Among 13 crystals that contain magnesium, one with a band gap of 2.462 eV is wanted, to within 0.200 eV. The band gap is obtained for each candidate in turn with r2SCAN, using Quantum ESPRESSO. Each structure had first been relaxed with PBE.

For every candidate, the mean atomic mass is known in advance:

```
candidate         structure  mean atomic mass (u)
MgZnBr4                Cmmm                  68.2
MgZnF4              P-42_1m                  27.6
MgZn2O3                P3m1                  33.8
MgHg2N2              I4/mcm                  90.7
Mg2PBr                 P3m1                  39.9
RbMgF3     cubic perovskite                  33.4
MgZn3O4                  Pm                  35.6
MgZn2O3              P6_3mc                  33.8
Mg3Zn5O8               Amm2                  33.0
Mg3Zn5O8                 C2                  33.0
MgZnO2               Pmn2_1                  30.4
MgO               rock salt                  20.2
Mg3Zn2O5               R-3m                  28.4
```

Previous work on crystals that contain magnesium shows that a higher mean atomic mass usually goes with a smaller band gap. Within crystals that contain magnesium, this serves as a guide when choosing which candidate to calculate. First, Mg3Zn5O8 (Amm2) is calculated, giving a band gap of 2.162 eV. The value is too low. A crystal with a lower mean atomic mass is taken next, Mg3Zn2O5 (28.4 u), and gives 3.370 eV. This is too high, so the next candidate has a higher mean atomic mass: MgZnO2, with 30.4 u. It gives 2.311 eV. The search therefore ends here, after three runs, with this crystal as the answer.